The band gap of Si11Ge (C2) depends on the shear strain between [100] and [010]. We look for the shear strain between [100] and [010] at which it equals 0.69 eV, within 0.01 eV. All runs use r2SCAN in GPAW 26.7.0. Runs are possible only at the settings 0, +0.75, +1.5 and +2.25 %.

We begin at 0 %. The result is 0.76 eV. The first setting lies at the end of the range. Its value is too high. So the search continues on the one side that is left, with +0.75 %. This gives 0.73 eV. A linear estimate from the last two runs gives about +1.75 %. The nearest setting we can use is +1.5 %. There the value is 0.69 eV. That is close enough to 0.69 eV. No further run is needed.